## Finding the strain along [010] under uniaxial stress at which SrHgPBr (Pmm2) reaches a target mean nearest-neighbour distance

Here is how I found the strain along [010] under uniaxial stress at which SrHgPBr (Pmm2) has a mean nearest-neighbour distance of 2.7751 Å, to within 0.0007 Å. All runs were done with revPBE+D3(BJ) in CP2K 2026.2. The settings open to us are -2, -1, 0, +1 and +2 %, and no other values can be run.

I started at -1 % and got 2.7684 Å. Since the value was too low and stretching a crystal usually moves its atoms apart, the sensible next step was +1 %. It gave 2.7731 Å. Drawing a straight line through the last two results puts the target at roughly +1.9 %. The closest setting I could use was +2 %, and there the result was 2.7767 Å. No setting reached the target in the end. +1 % and +2 % are neighbours among the available settings, and 2.7751 Å lies between their results, yet neither result falls within the tolerance. The closer of the two is +2 %, with 2.7767 Å, and a straight line between them reaches the target at about +1.6 %.